## Screening crystals of space group P3m1 by longitudinal speed of sound

Of 12 crystals of space group P3m1, I want the one whose longitudinal speed of sound is 8.710 km/s, within 0.200 km/s. Calculations with MACE-MPA-0 in MACE are done for one candidate at a time. Earlier calculations already give the mean nearest-neighbour distance for every candidate. These values are collected in the following table.

```json
[
  {"candidate": "TaNb3SiC3", "mean nearest-neighbour distance (Å)": 2.2718},
  {"candidate": "GaBPN", "mean nearest-neighbour distance (Å)": 1.8012},
  {"candidate": "MgZn4Cd3O8", "mean nearest-neighbour distance (Å)": 2.0304},
  {"candidate": "NaLiS2", "mean nearest-neighbour distance (Å)": 2.4644},
  {"candidate": "Al3NiIrRu", "mean nearest-neighbour distance (Å)": 2.5479},
  {"candidate": "CrCoAsP", "mean nearest-neighbour distance (Å)": 2.3206},
  {"candidate": "AlBPN", "mean nearest-neighbour distance (Å)": 1.7824},
  {"candidate": "HfTaNbC3", "mean nearest-neighbour distance (Å)": 2.2523},
  {"candidate": "CuAgIrMo", "mean nearest-neighbour distance (Å)": 2.6931},
  {"candidate": "CdHgSeS", "mean nearest-neighbour distance (Å)": 2.6156},
  {"candidate": "MgSiN2", "mean nearest-neighbour distance (Å)": 1.7916},
  {"candidate": "Al5GaAs3N3", "mean nearest-neighbour distance (Å)": 2.0812}
]
```

Among crystals of space group P3m1, the mean nearest-neighbour distance and the longitudinal speed of sound have mostly moved in opposite directions in earlier results: where the mean nearest-neighbour distance is larger, the longitudinal speed of sound is usually lower. The search uses this as a guide.

First candidate: CrCoAsP, with a longitudinal speed of sound of 5.279 km/s. That is too low, so the next candidate should have a smaller mean nearest-neighbour distance: AlBPN, with 1.7824 Å. It gives 8.746 km/s. That matches the target of 8.710 km/s, and the search stops after two runs.